The question here: at what biaxial strain in the (001) plane does the density of NiCu7 (Fm-3m) reach 8.926 g/cm³, within 0.008 g/cm³? We answer it with PET-OMat-S calculations in UPET. Calculations can be done at -1, 0, +1 and +2 % and at no other settings.

Starting at +2 %, we obtain 8.902 g/cm³.

We are too low at the moment. Recall that stretching a crystal usually lowers its density. Following that, we try +1 % next, which gives 8.942 g/cm³.

The results for the neighbouring settings +1 % and +2 % bracket 8.926 g/cm³, but both fall outside the tolerance. The nearest is +1 %, at 8.942 g/cm³. If we interpolate in a straight line, the target sits at about +1.4 %.